Screening of crystals of two elements for a given density

We sought the crystal among 13 crystals of two elements whose density is 10.4 g/cm³, within 0.5 g/cm³. The density was calculated for one candidate at a time with r2SCAN in the unnamed code.

The table below gives the known mean atomic mass for each candidate.

\begin{tabular}{lr}
\hline
candidate & mean atomic mass (u) \\
\hline
RhRu5 (P-6m2) & 101.4 \\
MgCl2 (rutile) & 31.7 \\
Ta3Ni4 (R-3) & 111.1 \\
CuAg2 (I4/mmm) & 93.1 \\
Be3Sn (P-6m2) & 36.4 \\
Be2Ge (antifluorite) & 30.2 \\
HfO2 (rutile) & 70.2 \\
TaPt3 (Cu3Au type) & 191.5 \\
NbN (P-62m) & 53.5 \\
TiTa3 (Fm-3m) & 147.7 \\
TaN (WC type) & 97.5 \\
W3Mo (R-3m) & 161.9 \\
Ti5Ru3 (P4/mmm) & 67.8 \\
\hline
\end{tabular}

The search is guided by a trend seen in earlier results for crystals of two elements. In these, a higher mean atomic mass is mostly accompanied by a higher density.

The first calculation, for NbN, gave 7.7 g/cm³.

With the result below the target, we turned to HfO2, whose mean atomic mass of 70.2 u is higher. It yielded 9.3 g/cm³.

The last two results define a straight line that reaches the target at a mean atomic mass of about 81.7 u. The nearest remaining candidate, CuAg2 with 93.1 u, gave 10.1 g/cm³.

It is therefore the crystal that was looked for. The search required three runs.